### Which of the crystals that contain gallium has the volume per atom I need

Goal: find which of 12 crystals that contain gallium comes to a volume per atom of 26.8 Å³, within 0.8 Å³. I ran rev-vdW-DF2 in VASP, one candidate after another. The candidates, with their known mean atomic mass:

```
candidate         mean atomic mass (u)
Ga2BiI (P-6m2)                  118.83
Al2GaB3N6 (P3m1)                 20.01
ZnGa2S4 (R-3m)                   47.58
GaBAsP (R3m)                     46.61
Ga3In5S8 (Cm)                    64.98
GaTlTeSe (Cm)                   120.17
Ga3InSe3S (P3m1)                 74.12
Ga2BN3 (Amm2)                    32.05
NaGaTe2 (R3m)                    86.98
Al3GaB2N6 (Cm)                   21.36
GaBAsN (P-6m2)                   42.37
GaBN2 (P-62m)                    27.14
```

I chose the next candidate using a trend from earlier results for crystals that contain gallium: where the mean atomic mass is higher, the volume per atom is mostly larger as well.

1. The first candidate is GaBAsP, and its volume per atom comes out as 17.1 Å³.
2. Below the target, so I went to a higher mean atomic mass. Ga3InSe3S (74.12 u) gives 25.2 Å³.
3. Drawing a straight line through the last two results points to a mean atomic mass near 79.55 u. I ran NaGaTe2, with 86.98 u, and got 32.2 Å³.

After three runs, the search ends without a match. Going by the results so far and the rule I used to pick candidates, the crystal I am after should have a mean atomic mass between 74.12 u and 86.98 u, but none of the untried candidates falls in that range. The closest I got was Ga3InSe3S, at 25.2 Å³.